### Dependence of the mean nearest-neighbour distance of Ti4AlGeC2 (P-6m2) on biaxial strain in the (0001) plane

Calculations with PBE in Quantum ESPRESSO 7.5 are used to find the biaxial strain in the (0001) plane that gives Ti4AlGeC2 (P-6m2) a mean nearest-neighbour distance of 2.304 Å, with a tolerance of 0.002 Å. Runs are available at -1.2, 0, +1.2 and +2.4 % and at no intermediate or further settings.

The first calculation is done at 0 % and gives 2.292 Å. So far the result is too low. From physics, stretching a crystal usually moves its atoms apart. Accordingly, +2.4 % was run next, and it gave 2.314 Å. From the last two runs, a linear estimate gives roughly +1.3 %. The next run is therefore at +1.2 %, the nearest possible setting, and gives 2.303 Å. This is sufficiently close to the target of 2.304 Å, so the search ends after three runs.